The question addressed was which of 14 crystals that contain titanium attains a bulk modulus of 300.57 GPa, within 8.00 GPa. The bulk modulus was calculated successively for single candidates, using r2SCAN with the unnamed code.

The table below gives the formation energy of each candidate, as obtained in earlier calculations.

```
candidate	structure	formation energy (eV/atom)
Ti2InGe	P6_3/mmc	-0.288
Ti2AlB	P6_3/mmc	-0.402
TiAu7Pt	Imm2	-0.141
HfTiSi4	F222	-0.480
Ti3NbN4	Pm-3m	-1.735
TiNb3C2N2	P-6m2	-1.078
TiCrSiC3	P3m1	-0.021
TiAlCu2	P4/mmm	-0.237
Ti4NiPt3Ge4	P-43m	-0.909
Hf2TiC3	P-3m1	-1.070
TiAlRu2	Heusler	-0.835
Ti2N	rutile	-1.469
TiTaN2	P-6m2	-1.565
Zr2TiNbN4	P-6m2	-1.688
```

Among crystals that contain titanium, a higher formation energy has mostly been found together with a lower bulk modulus in earlier results. The choice of the next candidate is guided by this. The search was started with TiAu7Pt. Its bulk modulus was found to be 131.53 GPa. Since the last result was too low, a candidate with a lower formation energy was taken. For Ti2N (-1.469 eV/atom), 216.74 GPa was obtained. A result below the target was obtained, so Ti3NbN4 was selected, having a lower formation energy of -1.735 eV/atom. The calculation gave 304.65 GPa. The target of 300.57 GPa is thus met within the tolerance, and the search is concluded after three runs.